The question addressed by these SCAN calculations in VASP is at which strain along [001] under uniaxial stress the band gap of Al2SiO5 (P-1) equals 6.316 eV, within a tolerance of 0.020 eV. Structural relaxation was carried out in advance with r2SCAN, and the values were calculated for those structures. Runs can be performed at -3, -1.5, 0, +1.5 and +3 %, and at no settings in between.

We start at 0 %, where the calculation yields 6.579 eV.

The result exceeds the target, and one run is not enough to tell which way to go. At +1.5 %, the second run yields 6.463 eV.

A linear estimate from the last two results places the target near +3.4 %, so the next run is at +3 %, the closest available setting. It yields 6.328 eV.

This is within the tolerance of the target, so the search ends here.

All runs are collected in the following table in the order in which they were carried out.

```
strain (%)  band gap (eV)
0                   6.579
1.5                 6.463
3                   6.328
```